The task is to find the biaxial strain in its plane at which AlGaIn2Se6 (single layer) has an electron affinity of 4.31 eV, to within 0.04 eV. The electron affinity is calculated with HSE06 in VASP 6.6.1. These calculations use structures that had already been relaxed with PBEsol. Keep in mind that the crystal can be computed at 0, +1.5, +3 and +6 % only.

The first run, at 0 %, gives 3.91 eV. Next comes +1.5 %, which gives 4.06 eV. It is chosen because the first run, made at the extreme setting, gave a value that was too low, so only settings on the opposite side are left to try. From a straight line through the two latest points, the target should be near +4.0 %. At +3 %, the nearest possible setting, we get 4.19 eV. The result improved without reaching the target. Continuing in the same direction to +6 % yields 4.41 eV. The closest result is the one for +6 %, at 4.41 eV, but it is still outside the tolerance. The target of 4.31 eV lies between the results for the neighbouring settings +3 % and +6 %, and a straight line between those two results reaches it at about +4.6 %.